Goal: find which of 10 crystals that contain lithium has a maximum zone-centre phonon frequency without LO shift of 671.61 cm⁻¹, within 20.00 cm⁻¹. We calculate the maximum zone-centre phonon frequency without LO shift one candidate at a time with MACE-MPA-0 in MACE. The table below gives the mean nearest-neighbour distance of each candidate, taken from earlier calculations.

| candidate | structure | mean nearest-neighbour distance (Å) |
|---|---|---|
| LiH | rock salt | 1.999 |
| NaLiMn2S4 | Pm | 2.294 |
| LiNbO3 | R-3c | 2.007 |
| Li3Cu5O4 | C2 | 1.846 |
| Li9Sn4 | P6_3/mmc | 2.800 |
| Li4In2CoAu | R3m | 2.696 |
| Li2Hf2O5 | P4/mmm | 2.151 |
| LiGaC | P6_3/mmc | 2.217 |
| LiAgPtSn | F-43m | 2.817 |
| Li4GaIn2Sb | R-3m | 2.862 |

The choice is guided by earlier results for crystals that contain lithium, where a larger mean nearest-neighbour distance mostly came with a lower maximum zone-centre phonon frequency without LO shift.

Run 1 is NaLiMn2S4, and the maximum zone-centre phonon frequency without LO shift comes out as 436.98 cm⁻¹. Below target. Next is Li3Cu5O4, with a smaller mean nearest-neighbour distance (1.846 Å). Result: 717.99 cm⁻¹. A straight line through the last two results puts the target at a mean nearest-neighbour distance of about 1.920 Å. Of those left, LiH (1.999 Å) is closest, and it gives 666.32 cm⁻¹. So this crystal is the one the search was after. Done after three runs.